## Which pressure brings Pt3TeSe4S (Cm) to the wanted lattice parameter c

You wanted to know at which pressure Pt3TeSe4S (Cm) has a lattice parameter c of 8.238 Å, to within 0.010 Å. I ran r2SCAN+D3(BJ) in VASP 6.6.1 at several settings to find out. For the setting itself, the options are limited to 0, 1, 2 and 3 GPa.

The run at 0 GPa came first, with 8.412 Å. With the current value too high, and given that pressure usually shortens the lattice parameters, the sensible next step was 2 GPa. It produced 8.240 Å. Since that falls inside the tolerance, no further runs were needed. In total it took two runs.